I want to find the share of Pb replaced by Ge at which MgHgPb2As4 (I-4) has a lattice parameter b of 11.31 Å, within 0.05 Å. For this I use PBEsol in VASP 6.6.1. Runs are possible at 0, 25, 50, 75 and 100 %, and at no other settings.

My first calculation is at 75 %. It gives 11.48 Å.

The value is too high. With only one run I cannot yet tell in which direction to move, so I make a second run at 50 %, which gives 11.73 Å.

Drawing a straight line through the last two results, I expect the target near 92 %. I take the closest available setting, 100 %, and get 11.21 Å.

The target 11.31 Å lies between the results for 75 % and 100 %, which are neighbouring settings, but neither is close enough. The nearer of the two is 100 %, with 11.21 Å. A straight line between them would reach the target at about 91 %.